The question is which of these 11 films with (11-20) faces has a surface energy of 0.794 J/m², within 0.070 J/m². The surface energy is calculated with r2SCAN in VASP, one candidate at a time.

Here is the mean nearest-neighbour distance of each candidate, taken from earlier calculations:

<table>
<tr><th>candidate</th><th>crystal structure</th><th>film</th><th>mean nearest-neighbour distance (Å)</th></tr>
<tr><td>Cd2SeS(11-20)</td><td>R-3m</td><td>5.9 Å</td><td>2.71</td></tr>
<tr><td>SrGeTeO6(11-20)</td><td>P312</td><td>7.6 Å</td><td>1.91</td></tr>
<tr><td>InAlSb2(11-20)</td><td>R3m</td><td>11.2 Å</td><td>2.71</td></tr>
<tr><td>GaAlAs2(11-20)</td><td>R3m</td><td>12.2 Å</td><td>2.44</td></tr>
<tr><td>TaSiC2(11-20)</td><td>R3m</td><td>8.0 Å</td><td>1.90</td></tr>
<tr><td>ZnCdTe2(11-20)</td><td>P3m1</td><td>4.4 Å</td><td>2.62</td></tr>
<tr><td>Cs2PtC2(11-20)</td><td>P-3m1</td><td>11.5 Å</td><td>2.15</td></tr>
<tr><td>SrZn2N2(11-20)</td><td>P-3m1</td><td>3.6 Å</td><td>2.05</td></tr>
<tr><td>Al2CO(11-20)</td><td>P-6m2</td><td>3.5 Å</td><td>1.89</td></tr>
<tr><td>CdPbSeS(11-20)</td><td>P3m1</td><td>4.1 Å</td><td>2.70</td></tr>
<tr><td>ZrHfN2(11-20)</td><td>P-6m2</td><td>6.3 Å</td><td>2.12</td></tr>
</table>

Earlier results for films with (11-20) faces show that those with a larger mean nearest-neighbour distance mostly have a lower surface energy. That guides the choice of the next candidate. Starting with ZnCdTe2(11-20), the calculated surface energy is 0.209 J/m². That is too low, so the next pick has a smaller mean nearest-neighbour distance: GaAlAs2(11-20), with 2.44 Å. It gives 0.794 J/m². This is close enough to 0.794 J/m², and the search ends here after two runs.